We screened 10 crystals that contain zirconium for a formation energy of -1.508 eV/atom, within 0.080 eV/atom, by calculating one candidate at a time with PET-MAD-S 1.6 in UPET. For each candidate, the volume per atom had been obtained in earlier calculations. These values are shown below.

| candidate | structure | volume per atom (Å³) |
|---|---|---|
| ZrTi2Zn2Sn2 | Fmmm | 18.37 |
| Zr2HfTi2N5 | R-3m | 11.03 |
| ZrTiN2 | C2/m | 10.89 |
| ZrTi2MoC4 | P2/m | 10.88 |
| ZrTaN2 | P-6 | 12.11 |
| ZrHfC2 | R-3m | 12.83 |
| ZrSi5Ge4C2 | Pm | 17.08 |
| Zr2Si3Ge5 | R3m | 23.99 |
| ZrTiMo2N4 | Pmm2 | 10.27 |
| ZrHfAs2P2 | Pm | 17.85 |

Candidates were chosen according to earlier findings for crystals that contain zirconium, in which a larger volume per atom mostly accompanied a higher formation energy.

We began with ZrHfAs2P2, which gave -0.950 eV/atom. The value lay above the target, and the search moved to a smaller volume per atom. The candidate ZrTaN2, with a volume per atom of 12.11 Å³, gave -1.505 eV/atom. The result met the target of -1.508 eV/atom within the tolerance, and this crystal was taken as the one sought.